Searching crystals of space group R3m for a target density

The aim is to find a crystal among 12 crystals of space group R3m whose density is 5.953 g/cm³, accurate to 0.100 g/cm³. Candidates are run one at a time with PBE in CP2K 2026.2.

Below, each candidate is listed with its known mean atomic mass.

\begin{tabular}{lr}
\hline
candidate & mean atomic mass (u) \\
\hline
SnC & 65 \\
Si3Ge3Sn2C2 & 56 \\
BaTiS3 & 56 \\
HfTi2V2N5 & 45 \\
InBP2 & 47 \\
NbSiC2 & 36 \\
Hg2BiCl & 161 \\
HgSiSb2 & 118 \\
Zn4CdS5 & 53 \\
AlBP2 & 25 \\
GaBP2 & 36 \\
TiGe2SnO6 & 41 \\
\hline
\end{tabular}

In earlier work on crystals of space group R3m, the density has generally been higher where the mean atomic mass is higher, so we pick candidates with that in mind. The first candidate is AlBP2, and its density comes out as 2.555 g/cm³. Since the value is too low, a crystal with a higher mean atomic mass comes next. That is HgSiSb2, at 118 u, and it yields 5.981 g/cm³. That matches the target of 5.953 g/cm³, and the search stops after two runs.